## GaAs (wurtzite): maximum zone-centre phonon frequency without LO shift controlled by biaxial strain in the (0001) plane

At which biaxial strain in the (0001) plane does GaAs (wurtzite) attain a maximum zone-centre phonon frequency without LO shift of 207.1 cm⁻¹, to within 0.4 cm⁻¹? This was determined from GFN1-xTB calculations performed with tblite 0.8.0. Calculations are available only at the following settings: -2.4, -1.2, 0, +1.2 and +2.4 %.

The search started at −2.4 % with a result of 235.4 cm⁻¹. Since the initial calculation was performed at the extreme setting and already exceeded the target, the search could continue in one direction only. The setting −1.2 % was examined next and yielded 226.1 cm⁻¹.

A linear estimate from the last two results places the target near +1.3 %. At the closest available setting, +1.2 %, we obtain 208.2 cm⁻¹. Since the last step was in the correct direction but insufficient, we continued to +2.4 %, which gives 207.2 cm⁻¹. The tolerance is thus satisfied, and the search terminates after four runs.